Finding a target maximum zone-centre phonon frequency without LO shift among crystals that contain oxygen

Which of these 12 crystals that contain oxygen has a maximum zone-centre phonon frequency without LO shift of 659 cm⁻¹, within 10 cm⁻¹? To find out, we calculate the maximum zone-centre phonon frequency without LO shift candidate by candidate, with SevenNet-l3i5 in SevenNet 0.13.0. Before starting, it helps to recall the mean nearest-neighbour distance of the candidates, known from earlier calculations:

```
candidate   structure  mean nearest-neighbour distance (Å)
Tl2CO            P3m1                                2.258
Na2TaNbO6          C2                                2.064
CaHfO2F2          R3m                                2.161
GaBiO3           C2/m                                2.051
Hf2ZnO5          Cmcm                                2.023
GaInCu2O4       P-3m1                                1.919
Hf2TiNbO8        Cmm2                                2.044
MgCuO2          P-6m2                                2.042
Sr3Fe2NiO6     P4/mmm                                2.183
LuScAl2O6      P2_1/c                                1.853
ZrTi2WO8         Pmmm                                2.017
La2LuAlO6      P4/mmm                                2.110
```

Among crystals that contain oxygen, a larger mean nearest-neighbour distance has mostly gone together with a lower maximum zone-centre phonon frequency without LO shift in earlier results. This helps us decide which candidate to try next.

We start the search with Hf2ZnO5 and obtain 706 cm⁻¹. We are above the target, and a crystal with a larger mean nearest-neighbour distance comes next: Na2TaNbO6, at 2.064 Å. Its result is 717 cm⁻¹. With Na2TaNbO6, the value moved away from the target rather than towards it. The mean nearest-neighbour distance alone does not settle the question, so the search continues. We are above the target, and a crystal with a larger mean nearest-neighbour distance comes next: La2LuAlO6, at 2.110 Å. Its result is 784 cm⁻¹. This result for La2LuAlO6 lies further from the target, which the rule of thumb did not predict. So the mean nearest-neighbour distance is only part of the picture, and we carry on. We are above the target, and a crystal with a larger mean nearest-neighbour distance comes next: Sr3Fe2NiO6, at 2.183 Å. Its result is 406 cm⁻¹. From a linear estimate based on the last two runs, the target should lie at a mean nearest-neighbour distance near 2.134 Å. The closest candidate left is CaHfO2F2, with 2.161 Å. Its result is 656 cm⁻¹. That matches the target of 659 cm⁻¹, so this is the crystal we wanted, and the search is complete after five runs.